HfN (rock salt): finding the right share of Hf replaced by Zr for a target volume per atom

Take HfN (rock salt). Which share of Hf replaced by Zr gives it a volume per atom of 12.13 Å³, to within 0.02 Å³? We'll find out by running PBE in VASP 6.6.1. The choices are 0, 33.3, 66.7 and 100 %. Those are the only settings we can run.

The first run is at 33.3 %, and it gives 11.82 Å³. The value is too low. To see which way it moves, we need a second run. At 66.7 % it's 11.98 Å³. The straight line through the last two results reaches the target near 98 %. So next is 100 %, the closest we have. That gives 12.14 Å³. This one is within the tolerance. So we are finished. It took three runs.